# Biaxial strain in the (0001) plane as a route to a target mean nearest-neighbour distance in Ti3Al3C5 (P6_3/mmc)

To find the biaxial strain in the (0001) plane that brings the mean nearest-neighbour distance of Ti3Al3C5 (P6_3/mmc) to 2.045 Å within 0.002 Å, runs with PET-OMat-S in UPET 0.3.1 are made at several settings. Runs could be performed at -1, 0, +1 and +2 % and at no other settings.

The first run, at +1 %, gives 2.071 Å. Here the value was too high, and stretching a crystal usually moves its atoms apart. The next setting chosen on that basis was 0 %, giving 2.058 Å. On a straight line through the two latest results, the target falls at about -1.0 %, and the run at -1 %, the nearest available setting, gives 2.045 Å. Since this is within the tolerance of the target value, the search was complete after three runs.